ZnSiN2 (P3m1): adjusting thickness of a film with (11-20) faces to reach a wanted surface energy

The question is at which thickness of a film with (11-20) faces the surface energy of ZnSiN2 (P3m1) reaches 1.04 J/m², to within 0.01 J/m². We answer it by calculation with SevenNet-l3i5 in SevenNet. It is worth stating the constraint explicitly: the only settings available for runs are 4.6, 6.2, 7.7 and 9.2 Å.

The first calculation is done at 9.2 Å. It gives 0.94 J/m². The first run used a setting at one end of the available range, and its value came out too low. Only settings on one side remain, so the next run uses 7.7 Å. It gives 1.01 J/m². The step helped but fell short, so we push on to 6.2 Å, which yields 1.04 J/m². This result is within the tolerance, so the search is finished.